Screening of crystals of space group P-3m1 for a given shear modulus

Which of 10 crystals of space group P-3m1 has a shear modulus of 19.90 GPa, within 3.00 GPa? Candidates are run in turn with MACE-MPA-0 in MACE.

Table of volumes per atom for all candidates, taken from earlier calculations:

| candidate | volume per atom (Å³) |
|---|---|
| AlInCu2O4 | 12.27 |
| In3Ag2 | 23.75 |
| CoNiTe4 | 23.42 |
| GaIn2SbAs2 | 23.70 |
| Mn3Cu3Sn2 | 14.64 |
| MnFe2Ni9 | 11.24 |
| Gd2O3 | 14.43 |
| Hf4Ru2BN | 15.40 |
| VCuS2 | 14.48 |
| HfMo2CN2 | 10.97 |

The choice of candidates follows a trend seen earlier for crystals of space group P-3m1. Where the volume per atom is larger, the shear modulus is mostly lower.

1. Starting with VCuS2, the calculated shear modulus is 26.06 GPa.
2. Too high. Moving to a larger volume per atom, Mn3Cu3Sn2 (14.64 Å³) is calculated and yields 37.20 GPa.
3. The value for Mn3Cu3Sn2 went the wrong way, which shows that volume per atom is not all that counts. The search proceeds. Since the result is above target, Hf4Ru2BN is chosen for its larger volume per atom of 15.40 Å³. It gives 53.90 GPa.
4. The result for Hf4Ru2BN moved away from the target, against the rule of thumb. Volume per atom is therefore not the only factor. The search continues. Since the result is above target, CoNiTe4 is chosen for its larger volume per atom of 23.42 Å³. It gives 19.75 GPa.

That matches the target of 19.90 GPa, so this crystal is the one sought. The search is complete after four runs.